This report tracks a search: we vary the strain along [100] under uniaxial stress for MgZn2O3 (C2/m) until its minimum direct gap reaches 1.704 eV within 0.006 eV, calculating with PBEsol in VASP 6.6.1. At present the workflow accepts just the settings -0.8, 0, +0.8 and +1.6 %.

The first result is 1.624 eV, at +1.6 %. Because the first run starts at the end of the available range and falls short of the target, the search continues only on the remaining side. Setting +0.8 % follows and yields 1.664 eV.

The last two runs define a straight line that meets the target at roughly 0.00 %. We take 0 %, the nearest available setting, and obtain 1.703 eV. The result matches 1.704 eV within the tolerance, and the search stops after three runs.